The task is to find the biaxial strain in the (110) plane at which LiAg (CsCl type) has a product of resistivity and mean free path of 9.509 ×10⁻¹⁶ Ω m², to within 0.010 ×10⁻¹⁶ Ω m². Calculations with PBEsol, run in VASP, are used for this. Only the settings -1, 0, +1 and +2 % can be computed.

Starting at −1 %, the calculation gives 9.287 ×10⁻¹⁶ Ω m². An extreme setting was used first, and the value it produced is below the target. Because no setting lies further out, the search proceeds inward to +1 %, which gives 9.414 ×10⁻¹⁶ Ω m². A linear estimate gives about +2.5 %. The next run uses the nearest available setting, +2 %, and yields 9.504 ×10⁻¹⁶ Ω m². This is within the tolerance, so the search ends.